Calculations with LAK in VASP 6.6.1 are used to find which of 8 crystals that contain tin has an effective hole mass of 3.099 mₑ to within 0.090 mₑ, treating one candidate at a time. The underlying structures are those obtained from an earlier relaxation with r2SCAN. Earlier calculations provide the minimum direct gap for every candidate. These values are given in the following table.

| candidate | structure | minimum direct gap (eV) |
|---|---|---|
| SiGeSn2 | P-4m2 | 0.68 |
| SnP2H5CI3 | Amm2 | 1.61 |
| YVNi2Sn2 | R3m | 0.87 |
| BaSrTiSnO6 | Pmmm | 3.46 |
| YNbNi2Sn2 | R3m | 1.02 |
| GeSnO4 | P312 | 3.24 |
| HfSiSn2O8 | R3m | 3.48 |
| SrAl2SnO6 | I-42m | 1.73 |

In earlier results for crystals that contain tin, the effective hole masses and minimum direct gaps mostly rise together: a larger minimum direct gap goes with a larger effective hole mass. The search draws on this. The first candidate is YNbNi2Sn2, with a calculated effective hole mass of 0.792 mₑ. As the value is too low, a candidate with a larger minimum direct gap is selected, namely HfSiSn2O8, with 3.48 eV. Its result is 3.066 mₑ. This lies within the tolerance, and the crystal is accordingly the one being looked for.